At which biaxial strain in the (001) plane does the mean nearest-neighbour distance of Ga2O3 (C2/m) come to 1.8820 Å, within 0.0010 Å? Calculations with r2SCAN in VASP are used to answer this. Runs are possible at 0, +1.2, +2.4 and +3.6 % only, so the answer has to be one of these settings.

The search begins at 0 %, with a result of 1.8678 Å. So far the result is too low, and because stretching a crystal usually moves its atoms apart, the search moves to +1.2 %. There the calculation gives 1.8738 Å. From a linear estimate through the last two runs, the target lies near +2.8 %, so the next run is at +2.4 %, the closest setting available. It gives 1.8793 Å. Further along in the same direction, the run at +3.6 % gives 1.8848 Å. None of the settings meets the tolerance. The results for +2.4 % and +3.6 %, which are neighbours, lie on either side of 1.8820 Å. Closest is +2.4 % with 1.8793 Å, and linear interpolation between the two places the target near +3.0 %.